Search over biaxial strain in the (010) plane for a specified density of AgW3 (P2/m)

We require the biaxial strain in the (010) plane that brings the density of AgW3 (P2/m) to 16.86 g/cm³ (tolerance 0.03 g/cm³). Runs were made with UPET at the PET-OMAD-S level. Calculations can only be run at the following settings: 0, +1, +2 and +3 %.

We began at +1 %, which gives 17.06 g/cm³.

The value so far is too high. Since stretching a crystal usually lowers its density, the next setting is +2 %, on the side this indicates. It gives 16.88 g/cm³.

This meets the target of 16.86 g/cm³ within tolerance. The search is complete after two runs.